The question is which of 14 crystals that contain hafnium has an elastic constant C13 of 85 GPa, within 5 GPa. The elastic constant C13 is calculated for one candidate at a time with SevenNet-l3i5+D3(BJ) in SevenNet.

The table below lists the mean nearest-neighbour distance for each candidate, taken from earlier calculations.

| candidate | structure | mean nearest-neighbour distance (Å) |
|---|---|---|
| ZrHfSiGeO8 | I-4m2 | 1.769 |
| Ba2Hf7S16 | R-3 | 2.574 |
| HfSiC2 | P6_3mc | 1.967 |
| HfZn2SiO6 | R3 | 1.872 |
| HfGe5N8 | R-3m | 1.945 |
| HfSi5C6 | P3m1 | 1.904 |
| HfTiPb2O6 | P4mm | 2.059 |
| RbHf2AlS6 | P4/mmm | 2.500 |
| HfZn2GeO6 | R3 | 1.949 |
| HfS2 | CdI2 type | 2.537 |
| Zr3HfS8 | R-3m | 2.549 |
| ZrHfGe2O8 | I-4 | 1.846 |
| HfTiS4 | P-3m1 | 2.478 |
| MgHf2CdO6 | R3 | 2.065 |

The choice draws on earlier results for crystals that contain hafnium: those with a larger mean nearest-neighbour distance mostly show a lower elastic constant C13.

For HfZn2GeO6, the first candidate, the elastic constant C13 comes out as 134 GPa.

Too high. Next comes MgHf2CdO6, whose mean nearest-neighbour distance is larger, at 2.065 Å, and its result is 84 GPa.

With this result, the crystal sought has been found.